Which of 10 crystals of space group P6_3/mmc had a mean nearest-neighbour distance of 1.9869 Å, within 0.0500 Å? The mean nearest-neighbour distance was calculated for one candidate at a time with PBEsol in VASP 6.6.1. The known mean atomic mass of the candidates is shown in the following table.

| candidate | mean atomic mass (u) |
|---|---|
| Na3N | 20.7 |
| BaFeO3 | 48.2 |
| Ca2Sn | 66.3 |
| CsCl | 84.2 |
| CoGe | 65.8 |
| HfTiSi | 84.8 |
| K2CO3 | 23.0 |
| LiB | 8.9 |
| InGeB | 66.1 |
| Ba3BiN | 127.0 |

Among crystals of space group P6_3/mmc, a higher mean atomic mass had mostly gone together with a larger mean nearest-neighbour distance in earlier results. The search made use of this.

1. The calculation for CsCl, the first candidate, gave 3.3704 Å.
2. Too high, and the search moved to a lower mean atomic mass, choosing LiB (8.9 u), which gave 1.9273 Å.
3. A straight line through the last two results put the target at a mean atomic mass of about 12.0 u. Of the remaining candidates, Na3N came nearest, with 20.7 u, and it gave 2.4942 Å.

Here the trail went cold. The wanted crystal, going by the results and the rule that had shaped the search, needed a mean atomic mass between 8.9 u and 20.7 u. Every candidate still waiting to be tried fell outside those bounds. Of all the crystals computed, LiB's value of 1.9273 Å had been the closest.